## A search among films that contain tin for a prescribed work function

Which of 10 films that contain tin has a work function of 4.44 eV, to within 0.03 eV? To answer this, candidates are calculated one after another with PBE in the unnamed code. For each candidate, the mean nearest-neighbour distance is available from earlier calculations. The values are as follows.

\begin{tabular}{lrrr}
\hline
candidate & crystal structure & film & mean nearest-neighbour distance (Å) \\
\hline
Si6Ge2SnC3(010) & Cm & 10.8 Å & 2.0329 \\
Si2Ge3Sn6Pb(100) & C2 & 13.3 Å & 2.6831 \\
Na2CoSnO4(010) & C2/m & 4.7 Å & 2.0550 \\
NiAuSn8(010) & C222 & 17.5 Å & 2.7359 \\
CuAuSnBi(11-20) & P3m1 & 8.9 Å & 2.6980 \\
Si4Ge2SnC3(11-20) & R3m & 5.3 Å & 2.0246 \\
Si3SnC2(11-20) & P3m1 & 3.5 Å & 1.9173 \\
Cu2Au2SiSn3(010) & – & 11 Å, Si at the surface & 2.6042 \\
Si3GeSnC3(11-20) & P3m1 & 6.8 Å & 1.9515 \\
InSn(10-10) & NiAs type & 8.0 Å & 3.0685 \\
\hline
\end{tabular}

The choice of candidates is guided by earlier results for films that contain tin, in which a larger mean nearest-neighbour distance mostly accompanies a smaller work function.

The first candidate is Si3GeSnC3(11-20), with a calculated work function of 4.49 eV. The value is above the target. A larger mean nearest-neighbour distance is therefore sought, and Si6Ge2SnC3(010) (2.0329 Å) is calculated next, giving 4.77 eV. The value obtained for Si6Ge2SnC3(010) runs counter to the rule of thumb and lies further from the target. Other influences besides the mean nearest-neighbour distance are thus at work, and the search goes on. As the result exceeds the target, the next candidate should have a larger mean nearest-neighbour distance. Si2Ge3Sn6Pb(100), at 2.6831 Å, is chosen and yields 4.45 eV. This result matches the target within the tolerance, so the crystal is the one being looked for. The search required three runs.